Finding the biaxial strain in the (110) plane that gives AlAs (zinc blende) the wanted band gap

The goal is a band gap of 1.435 eV for AlAs (zinc blende), within 0.020 eV. We change the biaxial strain in the (110) plane and calculate the band gap with PBE+D4, using VASP. Pick the setting from this list: -2.4, -1.6, -0.8 and 0 %. Other values cannot be run.

First we calculate at -0.8 %. This gives 1.342 eV. Too low. With only one run, the direction is unknown. So we try -2.4 % next and get 1.059 eV.

A linear estimate from the last two runs gives about -0.27 %. The nearest setting available is 0 %. There we get 1.442 eV. This is within the tolerance, so the search ends.